Calculations with PET-OMat-S in UPET 0.3.1, made for one candidate at a time, are to find which of 12 crystals of space group R3m has a c-axis lattice thermal conductivity at 300 K of 42.87 W/(m K), within 3.00 W/(m K).

Earlier calculations give the Debye temperature of each candidate, as listed below.

| candidate | elastic Debye temperature (K) |
|---|---|
| Zn5Te4Se | 215.25 |
| AlBAsN | 682.51 |
| In5SbAs3P | 225.94 |
| ScInN2 | 411.15 |
| TiSiC2 | 647.84 |
| AlGaBi2 | 185.41 |
| AlBP2 | 676.67 |
| Al4As3P | 410.33 |
| In7As6P | 242.82 |
| B5SbAs3P | 631.73 |
| Al4CdAs4S | 345.61 |
| Al2In3P5 | 351.29 |

For crystals of space group R3m, previous results indicate that the c-axis lattice thermal conductivity at 300 K is mostly higher where the Debye temperature is higher. The search uses this to select candidates.

Al4As3P is taken first, with a result of 34.77 W/(m K).

This is too low, so a crystal with a higher Debye temperature comes next: ScInN2, with a Debye temperature of 411.15 K. It gives 41.30 W/(m K).

This crystal is therefore the one sought, and the search ends.